We search among 10 crystals that contain tantalum for one with a formation energy of -2.4523 eV/atom within 0.1000 eV/atom, computing one candidate at a time with BEEF-vdW in VASP. Before the search starts, we list the volume per atom of each candidate from earlier calculations.

| candidate | structure | volume per atom (Å³) |
|---|---|---|
| K2TaNbO6 | Fm-3m | 13.164 |
| TaPd | P4/mmm | 16.566 |
| TaVGe | P4/nmm | 15.431 |
| TaV3O10 | P1 | 11.335 |
| TaPt2W5 | P-4m2 | 16.305 |
| TiTaRu2 | Heusler | 15.402 |
| Ta3SiGe4 | P-43m | 24.954 |
| TaPt2Mo5 | P-4m2 | 16.134 |
| TaVO5 | P-1 | 11.645 |
| Ta2PtW | Ama2 | 17.061 |

Among crystals that contain tantalum, a larger volume per atom mostly goes with a higher formation energy, according to earlier results. We use this to pick the next candidate.

The first candidate is TaPt2Mo5, and its formation energy comes out as -0.1431 eV/atom. Too high. Next comes TaVO5, with a smaller volume per atom of 11.645 Å³. We obtain -2.5348 eV/atom. The value meets the target of -2.4523 eV/atom within the tolerance, so this crystal is the one we want.